Target: an effective electron mass of 0.22 mₑ, within 0.02 mₑ, among 13 crystals that contain arsenic. Each candidate is calculated separately with PBE in GPAW 26.7.0.

Here is the band gap for each candidate, taken from earlier calculations.

```
candidate    structure  band gap (eV)
Ga2AsP           P-4m2            0.8
K2Ca2AsP          P4mm            1.5
Al2Ga3InAs6         C2            0.5
Al3As2PO12          C2            4.1
CaMgAsBr          Pmm2            1.0
Al5Ga3As8         P3m1            0.8
Tl9SbAs2S9        P3m1            1.4
KMgAs           P4/nmm            1.1
AlGa5As6          P3m1            0.3
Al4In2As3P3         Cm            1.2
Al6Sb3As2P        Pmm2            0.6
Cs3As2I9         P-3m1            1.3
Al4AsP3          P-43m            1.3
```

For crystals that contain arsenic, previous results show the effective electron mass is mostly larger where the band gap is larger. We use this to pick the next candidate.

Candidate 1 is AlGa5As6, with an effective electron mass of 0.02 mₑ.

That's too low, so next is a crystal with a larger band gap: Cs3As2I9, at 1.3 eV. It gives 0.29 mₑ.

A straight line through the last two results puts the target at a band gap of about 1.0 eV. Among the remaining candidates, CaMgAsBr comes nearest, at 1.0 eV. It gives 0.21 mₑ.

That is the one. Finished after three runs.